This section searches 12 crystals of space group I4mm for one with a formation energy of -1.50 eV/atom, to within 0.10 eV/atom. Candidates are calculated one at a time with PBE in VASP 6.6.1. For each candidate, the mean nearest-neighbour distance is already known from earlier calculations. These values are listed below.

| candidate | mean nearest-neighbour distance (Å) |
|---|---|
| Ti2Cu3RuW2 | 2.591 |
| Sr2CaHf2O7 | 2.172 |
| SrPd2AsP | 2.622 |
| ZrHfNbN3 | 2.216 |
| LaYZnO4 | 2.086 |
| Rb2HfI5Cl | 3.039 |
| TaNbWC3 | 2.197 |
| NiRuSi3 | 2.382 |
| Rb2TaNbO6 | 2.105 |
| WMoO5 | 1.882 |
| Sr3HfMoO7 | 2.173 |
| ScIrSi3 | 2.457 |

Among crystals of space group I4mm, earlier results show that those with a larger mean nearest-neighbour distance mostly also have a higher formation energy. This trend guided the choice of candidates.

The first calculation is made for ScIrSi3 and gives -0.62 eV/atom. As this is above the target, the next candidate is ZrHfNbN3, whose mean nearest-neighbour distance of 2.216 Å is smaller. Its calculation yields -1.52 eV/atom. This crystal therefore meets the target of -1.50 eV/atom, and no further candidates need to be examined.